For CaBr2 (Pnnm), the question was which biaxial strain in the (100) plane would bring the effective electron mass to 0.792 mₑ, within 0.001 mₑ. Runs with PBEsol in GPAW 26.7.0 were made to settle it. The available settings were -2.4, -1.2, 0, +1.2 and +2.4 %, and no calculations were made between or beyond them.

The first run, at 0 %, gave 0.789 mₑ.

Too low, but one run alone did not reveal which way to move. A run at -1.2 % followed and gave 0.792 mₑ. This fell within the tolerance, so the search was complete after two runs.